Which of 9 crystals that contain iron has a net spin moment per atom of 0.31 μB, within 0.06 μB? The net spin moment per atom is calculated with revTPSS in VASP, one candidate at a time. Structural relaxation used a different method, PBEsol. The density of states near the Fermi level of each candidate, known from earlier calculations:

```
candidate,structure,DOS within 0.2 eV of the Fermi level (states/eV per atom)
Fe3Cu3Se4,Cm,0.7
Fe2Pb,P6_3/mmc,0.9
SrFeCO2,P4/mmm,0.3
Fe2Co2Ni,I4mm,1.0
FeSe3C,R-3c,0.4
Fe6NiAg,P-6m2,1.3
FeNi,P4/nmm,0.8
MnFeNi3Pd3,P2/m,0.6
FePdPt2,P4/mmm,0.9
```

Among crystals that contain iron, a higher density of states near the Fermi level has mostly gone with a larger net spin moment per atom in earlier results, and the choice follows this.

For MnFeNi3Pd3, the first candidate, the result is 1.21 μB. Too high. Next comes SrFeCO2, with a lower density of states near the Fermi level of 0.3 states/eV per atom, giving 0.34 μB. This is the crystal the search was for, and no further candidate is checked.